The question is which of 10 crystals of space group Cm that contain arsenic reaches a linear thermal expansion coefficient at 300 K of 4.38 ×10⁻⁶/K, to within 0.50 ×10⁻⁶/K. Each candidate is calculated separately with PET-OMAD-S, using UPET 0.3.1.

The table below lists the formation energy for each candidate. These values come from earlier calculations.

```
candidate    formation energy (eV/atom)
Al2GaAs2P                        −0.428
Ba2Mg4SbAs3                      −0.886
B6Sb5As                           0.316
Ba2Mg4Sb3As                      −0.809
Al3SbAsP                         −0.335
Ba2Mg4Bi3As                      −0.697
In3SbAsP                         −0.141
B3SbAsP                           0.014
Ga3SbAsP                         −0.255
NbAsP                            −0.668
```

To decide which candidate to try, we use what is known about crystals of space group Cm that contain arsenic. Earlier results show that those with a higher formation energy mostly have a smaller linear thermal expansion coefficient at 300 K. The first candidate is Ba2Mg4SbAs3. Its linear thermal expansion coefficient at 300 K comes out as 14.60 ×10⁻⁶/K. The value exceeds the target, so a crystal with a higher formation energy comes next. For In3SbAsP, with −0.141 eV/atom, the result is 4.75 ×10⁻⁶/K. This crystal meets the target of 4.38 ×10⁻⁶/K within the tolerance. The search ends here, after two runs.